### Search over the thickness of a hydrogen-capped film with (111) faces for a target ionisation energy of Si (diamond)

This search looked for the thickness of a hydrogen-capped film with (111) faces that gave Si (diamond) an ionisation energy of 4.785 eV, within 0.010 eV. The ionisation energy was calculated with PBE, using CP2K 2026.2. For the geometry, structures that had previously been relaxed with r2SCAN were used. Because runs were possible at 6.3, 9.4, 12.6 and 15.7 Å only, the search was restricted to this set of settings.

The search began at 15.7 Å, with a result of 4.696 eV.

Since the first run had been at the end of the available settings and its value was too low, the remaining candidates all lay on one side. Running 9.4 Å next gave 4.788 eV.

As this was close enough to 4.785 eV, the search was finished.